At what share of Ba replaced by Sr does the Debye temperature of BaAlGeH (P3m1) come to 345.1 K, within 2.0 K? Calculations with PBEsol in VASP 6.6.1 answer this. The available settings are limited to 0, 33.3, 66.7 and 100 %.

Starting at 33.3 %, the result is 358.8 K. That is too high, and a single run doesn't tell us which way to go, so a second run is made at 66.7 %. It gives 374.2 K. A linear estimate from the last two runs points to about 4 %. The nearest setting we can use is 0 %, and it gives 346.4 K. This lies within the tolerance around the target of 345.1 K, and the search stops after three runs.